There are 10 crystals of space group Cc that contain sulfur to choose from. We want one whose effective hole mass is 0.7 mₑ, within 0.1 mₑ, and we calculate one candidate at a time with PBEsol in VASP. For every candidate, the minimum direct gap is already known from earlier calculations. Here they are.

| candidate | minimum direct gap (eV) |
|---|---|
| Al2S3 | 2.873 |
| Zn4GeS6 | 1.261 |
| Cd2PbS3 | 2.002 |
| Zn4SiS6 | 1.605 |
| Sr2SeSO2 | 1.117 |
| Cd4SiS6 | 1.427 |
| Ag2GeS3 | 0.322 |
| Si2CSO | 2.756 |
| BiSbS3 | 0.941 |
| Zn4SnS6 | 1.180 |

Among crystals of space group Cc that contain sulfur, a larger minimum direct gap has mostly gone with a larger effective hole mass in earlier results. This helps us decide which candidate to try.

The first candidate is Al2S3, which gives 1.4 mₑ.

That is too high, so next we pick a crystal with a smaller minimum direct gap: Zn4SiS6, at 1.605 eV. It gives 0.6 mₑ.

We are now within the tolerance, so this is the crystal the search was meant to find.